This section determines the strain along a shortest lattice vector under uniaxial stress that brings the effective hole mass of TiPt2Se4S2 (single layer) to 0.267 mₑ, to within 0.006 mₑ, using LDA as implemented in SIESTA. Structural relaxation was done separately, with r2SCAN, before the properties were calculated. Calculations are available only at the settings -2, -1, 0, +1 and +2 %.

The initial run is made at 0 % and gives 0.295 mₑ. The first result exceeds the target. To learn which way the value changes, a second run is made at +2 %, and it yields 0.353 mₑ.

From the last two runs, a linear estimate puts the target at roughly -1.0 %. At -1 %, the nearest setting available, the result is 0.264 mₑ. The result falls within the tolerance, which ends the search after three runs.